# Which of the crystals of space group P6_3/mmc has the wanted density?

Among 10 crystals of space group P6_3/mmc, which one reaches a density of 10.5 g/cm³ within 0.4 g/cm³? The density is calculated for a single candidate at a time, using CHGNet 0.3.0 in the chgnet package.

For every candidate we already know the mean atomic mass, given in the following table.

```
candidate,mean atomic mass (u)
Na3Sb,48
Ga2InAu2,130
HfC,95
ScZn4InO7,41
TaC,96
Na3N,21
Na3P,25
Ir3Mo,168
Na3As,36
Mn3Sn,71
```

Previous results for crystals of space group P6_3/mmc point to a simple trend, in which those with a higher mean atomic mass mostly also have a higher density. The choice of candidates follows this trend.

Starting with TaC, we get 12.1 g/cm³.

The value is too high. Mn3Sn has a lower mean atomic mass, namely 71 u, so it comes next, giving 8.3 g/cm³.

A straight line through the last two results puts the target at a mean atomic mass of about 85 u. Of the candidates left, HfC comes nearest (95 u), and it gives 10.7 g/cm³.

Its value matches the target of 10.5 g/cm³ within the tolerance, so this is the crystal the search was meant to find.